**Tuning the minimum direct gap of SiGeN2O (P2_1) by biaxial strain in the (010) plane**

To find the biaxial strain in the (010) plane that brings the minimum direct gap of SiGeN2O (P2_1) to 4.579 eV (within 0.020 eV), a series of r2SCAN calculations was run in VASP. The crystal structures had been relaxed with PBEsol before these calculations. Runs are available only at -1.5, -0.75, 0, +0.75 and +1.5 %.

Starting at 0 % yields 4.452 eV. Too low. With only one point the direction is unclear, so +0.75 % was tried next, giving 4.329 eV. From the last two points, a linear estimate places the target at about -0.77 %. The run at -0.75 %, the closest setting, returns 4.570 eV. Since this is within tolerance, the search ends after three runs.